This page records a search among 13 crystals that contain cadmium for a volume per atom of 16.0 Å³, within 0.8 Å³. Each candidate is calculated in turn with PBE+D3(BJ) in VASP 6.6.1. Already available for all candidates is the mean atomic mass, as listed below.

| candidate | structure | mean atomic mass (u) |
|---|---|---|
| CdPbSeS | P-6m2 | 108 |
| CdGeCl6 | R3 | 50 |
| ZnCdO2 | R3m | 52 |
| CdSnO2 | P4/nmm | 66 |
| CdBr2 | P6_3mc | 91 |
| Mg3CdO4 | P4mm | 31 |
| CdO | rock salt | 64 |
| CdZnS2 | P3m1 | 60 |
| CdHgSbF | P-6m2 | 113 |
| ZnCdCl4 | P2/m | 53 |
| Cd3HgTe4 | Pm | 131 |
| MgZn2CdTe4 | P-4m2 | 97 |
| In2Cd2O5 | P-3m1 | 59 |

Previous calculations on crystals that contain cadmium mostly show a larger volume per atom for those with a higher mean atomic mass. The search was guided accordingly.

For CdHgSbF, the first candidate, a volume per atom of 26.8 Å³ is calculated. With the result above the target, CdSnO2 is calculated next, as its mean atomic mass of 66 u is lower. This yields 16.2 Å³. This crystal is therefore the one that was sought, and the search ends after two runs.